**Control of the strain along [010] under uniaxial stress to set the minimum direct gap of Y2ScAlN4 (C2/m)**

We determine the strain along [010] under uniaxial stress at which the minimum direct gap of Y2ScAlN4 (C2/m) reaches 1.15 eV within 0.01 eV, using LDA (VWN) calculations in FLEUR MaX-R8.1. Crystal structures were relaxed beforehand with PBEsol. Calculations are available only at the following settings: -1, 0, +1 and +2 %.

The search starts at 0 %, giving 1.12 eV.
Too low. To determine the trend, a second run is made at +1 %, yielding 1.15 eV.
This meets the target of 1.15 eV within tolerance, and the search stops.